Among 15 crystals that contain aluminium, a crystal is sought whose band gap equals 3.97 eV, within 0.20 eV. Each candidate is calculated in turn with r2SCAN in VASP 6.6.1. Structural relaxation preceded the calculations and was carried out with PBE. Each candidate's mean atomic mass, known beforehand, is given in the following table.

<table>
<tr><th>candidate</th><th>structure</th><th>mean atomic mass (u)</th></tr>
<tr><td>AlAgAu</td><td>R3m</td><td>111</td></tr>
<tr><td>CaLaAlO4</td><td>I4mm</td><td>39</td></tr>
<tr><td>AlGa3Bi2As2</td><td>Pm</td><td>100</td></tr>
<tr><td>TiNbAl4</td><td>Amm2</td><td>41</td></tr>
<tr><td>Al3In3AsP5</td><td>P1</td><td>55</td></tr>
<tr><td>Al2Ni3Sb2</td><td>Cm</td><td>68</td></tr>
<tr><td>Zr10Al3Sn3</td><td>P-62m</td><td>84</td></tr>
<tr><td>Cs2Al2SO3</td><td>R-3m</td><td>50</td></tr>
<tr><td>Al2In3Sb3P2</td><td>Imm2</td><td>83</td></tr>
<tr><td>LaYAl2O6</td><td>R32</td><td>38</td></tr>
<tr><td>Al2BiSb</td><td>I-42d</td><td>96</td></tr>
<tr><td>Mg10AlIn3</td><td>Cm</td><td>44</td></tr>
<tr><td>AlAsO3</td><td>R3m</td><td>30</td></tr>
<tr><td>Zr2NbMn8Al</td><td>P3m1</td><td>62</td></tr>
<tr><td>Y3AlO6</td><td>R3</td><td>39</td></tr>
</table>

Previous results show a trend within crystals that contain aluminium: a higher mean atomic mass mostly goes with a smaller band gap. The search uses this to choose.

Calculation begins with Zr10Al3Sn3, which gives 0.00 eV.

Too low a result leads to LaYAl2O6, a candidate with a lower mean atomic mass (38 u). The calculation gives 5.11 eV.

From a straight line through the two latest points, a mean atomic mass of about 48 u is expected to meet the target. Next comes Cs2Al2SO3, whose mean atomic mass of 50 u is the closest available, with a result of 4.09 eV.

This crystal is therefore the one sought, and the search ends.